For AlTe (single layer), the share of Te replaced by Se is sought at which the lattice parameter a comes to 3.95 Å (within 0.02 Å). Calculations with r2SCAN in VASP were used for this. Runs can only be performed at the following settings: 0, 16.7, 50, 83.3 and 100 %.

The initial run was done at 0 % and yields 4.11 Å. The first run was made at an extreme of the available settings, and its result was too high. Only settings on one side therefore remain, so 50 % was tried next. This gave 3.94 Å. With this, the tolerance is satisfied and the search was stopped. Interpolating between the runs, a value of exactly 3.95 Å is estimated at about 47.1 %.